Which of 13 crystals that contain carbon has a density of 9.5 g/cm³, within 0.3 g/cm³? We calculate the density for one candidate at a time with PBEsol in the unnamed plane-wave code. Candidates and their known mean atomic mass:

```
candidate    structure  mean atomic mass (u)
TiTaNb2C4         P4mm                    58
CuAg2C3S3N3         Cm                    38
Li2Co3Ni3C2      P-4m2                    39
ScAl3C3          P-6m2                    23
Mg2Sc6C          Fm-3m                    37
TaNbVC2            R3m                    70
ZrTiVC2            R3m                    43
Si7SnC8           P3m1                    26
TiAlC2          P4/mmm                    25
MgNi2RhC        P4/mmm                    51
TiMoCN            P4mm                    42
Hf4VC5            R-3m                    82
Zr2HfCN2          P3m1                    67
```

The search relies on a rule for crystals that contain carbon. From earlier results, those with a higher mean atomic mass mostly show a higher density. The search begins with Mg2Sc6C, which gives 2.9 g/cm³. Too low. We pick a candidate with a higher mean atomic mass, Hf4VC5 (82 u). The result is 11.9 g/cm³. By a straight line through the last two points, the target lies at a mean atomic mass near 70 u. We pick TaNbVC2, with 70 u. It gives 9.9 g/cm³. A straight line through the last two results puts the target at a mean atomic mass of about 68 u. Among those left, Zr2HfCN2 comes nearest (67 u). It gives 9.3 g/cm³. This crystal meets the target of 9.5 g/cm³. The search ends here.